This section determines the strain along [110] under uniaxial stress at which GaAs (zinc blende) attains a uniaxial stress of 1.226 GPa, with a tolerance of 0.200 GPa. All runs use GFN1-xTB in tblite. Runs are possible at -2.4, -1.2, +1.2 and +2.4 % and at no other setting.

At -1.2 %, the calculation yields -0.951 GPa. The value so far is too low. It is known that more stretching needs more tensile stress. The next setting is therefore +1.2 %, on the side this points to. It gives 0.895 GPa. A further step in the same direction is needed. The run at +2.4 % gives 1.724 GPa. The results for +1.2 % and +2.4 % enclose the target of 1.226 GPa. These two settings are adjacent among those available. Neither is close enough to the target. The better of the pair is +1.2 %, at 0.895 GPa. A straight line through both results crosses the target at roughly +1.7 %.